We are looking among 12 crystals that contain tellurium for one with an effective hole mass of 1.56 mₑ, give or take 0.04 mₑ. Each candidate is calculated separately with r2SCAN+D3(BJ) in VASP. Earlier calculations provide the band gap for every candidate, listed in the following table.

| candidate | band gap (eV) |
|---|---|
| BiSb3Te2Se4 (Pm) | 0.59 |
| W3MoTe2Se5S (Pm) | 0.82 |
| BiTeBr (Pnma) | 1.48 |
| W3MoTeSe3S4 (Pm) | 0.74 |
| Hf2TeSeS2 (P-1) | 0.61 |
| Bi3SbTeSe3S2 (Cm) | 0.53 |
| Ga8Te2Se3S3 (Cm) | 1.30 |
| Ga4Te3Se (P3m1) | 0.73 |
| Mo2TeSe2S (P2_1/m) | 0.95 |
| Al4TeSe2S (P3m1) | 1.02 |
| WMo2Te3Se3 (Cm) | 0.88 |
| Bi4Sb2Te9 (C2/m) | 0.59 |

Among crystals that contain tellurium, a larger band gap has mostly gone with a larger effective hole mass in earlier results. That guides which candidate we try.

1. The first calculation, for W3MoTeSe3S4, gives an effective hole mass of 0.86 mₑ.
2. Too low, which points to a larger band gap. Ga8Te2Se3S3, at 1.30 eV, gives 0.39 mₑ.
3. Ga8Te2Se3S3 broke the pattern and moved away from the target. Band gap is only a guide, and we continue the search. Since that is too low, we choose BiTeBr, with a larger band gap of 1.48 eV, and obtain 1.58 mₑ.

So this crystal is the one we were looking for.